Ga2TeSe (P3m1): setting maximum zone-centre phonon frequency without LO shift by biaxial strain in the (0001) plane

Ga2TeSe (P3m1): the biaxial strain in the (0001) plane that gives a maximum zone-centre phonon frequency without LO shift of 267.7 cm⁻¹ within 0.6 cm⁻¹ is sought. Each run uses MACE-MPA-0+D3(BJ) in MACE 0.3.16. The available settings are -0.8, 0, +0.8 and +1.6 %, and no others can be run.

At 0 % the result is 271.5 cm⁻¹. Result too high, direction unknown. At -0.8 %: 275.2 cm⁻¹. Drawing a line through the last two results gives about +0.82 %. At +0.8 % the result is 267.7 cm⁻¹. The target is met within tolerance after three runs. No further runs.